Screening crystals of four elements for a target formation energy

One candidate at a time, the formation energy is calculated with HSE06+D3(BJ) in the unnamed plane-wave code until one of 9 crystals of four elements gives -3.2753 eV/atom within 0.1000 eV/atom. Candidates and their mean nearest-neighbour distance from prior calculations:

```
candidate   structure  mean nearest-neighbour distance (Å)
Zn2SiGeSe6         R3                               2.3946
AlGa2InO6          Cm                               1.8645
PH13C16O2         P-1                               1.1834
AgCNO          P2_1/m                               1.4151
GaInSeS2       Cmc2_1                               2.3412
TeH4CN2        P2_1/c                               1.1862
AgCSN          P2_1/m                               1.6106
La2SeCl2F2       R-3m                               2.6669
As2TeH4C       P2_1/c                               1.5942
```

Earlier results for crystals of four elements show that a larger mean nearest-neighbour distance mostly goes with a lower formation energy. This guides the choice of the next candidate.

Starting with As2TeH4C, the formation energy comes out as 0.5804 eV/atom. The result is too high. The next candidate is La2SeCl2F2, with a larger mean nearest-neighbour distance of 2.6669 Å. It gives -3.2846 eV/atom. The target was -3.2753 eV/atom, and this crystal meets it. Search stopped after two runs.